## A target band gap among crystals of space group P3m1

Target: a band gap of 5.23 eV, within 0.20 eV, among 16 crystals of space group P3m1. Each candidate is calculated in turn using GLLB-SC in GPAW. Structures come from an earlier relaxation with PBEsol. Each candidate's mean atomic mass is known in advance:

| candidate | mean atomic mass (u) |
|---|---|
| MgCd5S6 | 64.89 |
| MgPbSe2 | 97.36 |
| MgZn2S3 | 41.87 |
| AlIn2P3 | 58.26 |
| ZnBeS2 | 34.63 |
| CdSnS2 | 73.81 |
| Ca2AsCl | 47.63 |
| MgGeN2 | 31.24 |
| Mg3CdSeS3 | 45.06 |
| CsKHfF6 | 51.61 |
| Cd2PI | 95.67 |
| Cd6Te3Se2S | 103.94 |
| Mg5CdSe6 | 58.98 |
| AlB2N3 | 15.10 |
| AlGa3Sb4 | 90.40 |
| BaAlSiH | 48.35 |

Earlier results suggest that, within crystals of space group P3m1, the band gap is mostly smaller where the mean atomic mass is higher. This informs the next choice.

The search starts with MgZn2S3, which gives 4.07 eV. Below target. Next is MgGeN2, whose mean atomic mass is lower, at 31.24 u. It returns 1.28 eV. The result for MgGeN2 moved away from the target, against the rule of thumb, so the mean atomic mass is not all that counts. The search continues. As the value is below the target, AlB2N3 is chosen next for its lower mean atomic mass of 15.10 u. It yields 5.19 eV. This crystal is the one sought, and the search ends.